From 13 crystals of three elements, a crystal is to be identified whose maximum zone-centre phonon frequency without LO shift is 193.5 cm⁻¹, within 20.0 cm⁻¹. The maximum zone-centre phonon frequency without LO shift is obtained one candidate at a time from PET-OMAD-S calculations in UPET 0.3.1. Earlier calculations provide the mean nearest-neighbour distance for every candidate, as shown below.

```
candidate,mean nearest-neighbour distance (Å)
GeSnO4 (P-4m2),1.923
TaNbC2 (Pmm2),2.251
InAgSe2 (P3m1),2.570
InBiS (P3m1),2.905
Ge2SnPb (P-4m2),2.680
Ti2Al5Mo (P4/mmm),2.723
CdHg2Te3 (I-4m2),2.818
In2CS (P3m1),2.276
ReSeO6 (P6/mmm),1.857
Ga2InP3 (I-4m2),2.395
ZnGeAs2 (I-42d),2.441
Y5AuTe4 (I4/m),2.934
VWSi4 (Cmmm),2.559
```

The choice is guided by earlier results for crystals of three elements: where the mean nearest-neighbour distance is larger, the maximum zone-centre phonon frequency without LO shift mostly takes a smaller value. The search begins with InAgSe2. Its maximum zone-centre phonon frequency without LO shift is calculated to be 219.0 cm⁻¹. The result lies above the target. The next choice is therefore Ge2SnPb, whose mean nearest-neighbour distance of 2.680 Å is larger. Its result is 210.5 cm⁻¹. As this agrees with the target value of 193.5 cm⁻¹ within the tolerance, this crystal is the one sought.